Searching crystals that contain chromium for a target mean nearest-neighbour distance

Here the aim was a mean nearest-neighbour distance of 2.760 Å, within 0.020 Å, among 10 crystals that contain chromium. Each candidate was calculated in turn at the MACE-MPA-0 level in MACE.

Known values of the mean atomic mass for all candidates are given in the following table.

```
candidate	structure	mean atomic mass (u)
Cr2Pd3Pt3	Fmmm	126.1
CrP	rock salt	41.5
CrFe2B3	Amm2	32.7
CrWB2	Amm2	64.4
Ti2TaCrC4	Cmmm	47.1
ZrCrCN	P3m1	42.3
TiCrCN	R3m	31.5
Zr2HfCrN4	P4mm	58.6
MgCrF4	Cmmm	25.4
CrMoTeO9	Amm2	35.0
```

Earlier results for crystals that contain chromium show that those with a higher mean atomic mass mostly have a larger mean nearest-neighbour distance, and this trend guided the choice of candidates.

The first candidate, CrP, gives a mean nearest-neighbour distance of 2.377 Å.

Next, Zr2HfCrN4 was chosen for its higher mean atomic mass of 58.6 u, since the previous value was too low. It yields 2.153 Å.

Contrary to expectation, Zr2HfCrN4 brought the result further away. Other factors besides the mean atomic mass play a role, and the search goes on. With the value below the target, we turned to Cr2Pd3Pt3, whose mean atomic mass is higher at 126.1 u, giving 2.771 Å.

This crystal is therefore the one sought, and the search ended after three runs.